For MgZn3O4 (Cm), the strain along [001] under uniaxial stress is varied until the transverse strain is 0.367 % within 0.040 %. All runs use SevenNet-l3i5 in SevenNet 0.13.0. Runs are possible only at the following settings: -1, -0.5, +0.5 and +1 %.

At +0.5 % the result is -0.180 %. So far the result is too low, and because a crystal that is stretched in one direction usually shrinks across it, the search moves to -0.5 %: 0.179 %. By a straight line through the last two runs, the target lies near -1.02 %. At -1 %, the nearest available setting, the result is 0.358 %. This meets the target within the tolerance. The search ends after three runs.